Target: an estimated Vickers hardness of 6.1 GPa, within 0.2 GPa, for one of 10 crystals that contain tin. Calculations are done one at a time with PET-OMAD-S in UPET 0.3.1. Each candidate already has a calculated bulk modulus. These are:

```
candidate,structure,bulk modulus (GPa)
Si10Ge5Sn,P1,76.34
GeSn2C,P3m1,72.73
Si5SnC2,Cm,111.65
Si7Sn,P-43m,79.58
Si4Ge4SnC,R3m,77.75
Si7Sn,P-4m2,78.93
Si3Ge2SnN8,Pm,151.27
Si2Ge3Sn,P3m1,63.77
SiGe6Sn5,P31m,52.33
Si4Ge5Sn,Imm2,69.73
```

Among crystals that contain tin, a higher bulk modulus mostly goes with a higher estimated Vickers hardness, according to earlier results. The choice follows this.

For Si3Ge2SnN8, taken first, the estimated Vickers hardness is 11.4 GPa.

Since the value is too high, a crystal with a lower bulk modulus is chosen next. This is Si7Sn (P-43m), with 79.58 GPa, and it gives 6.2 GPa.

This crystal fits the target, and the search ends after two runs.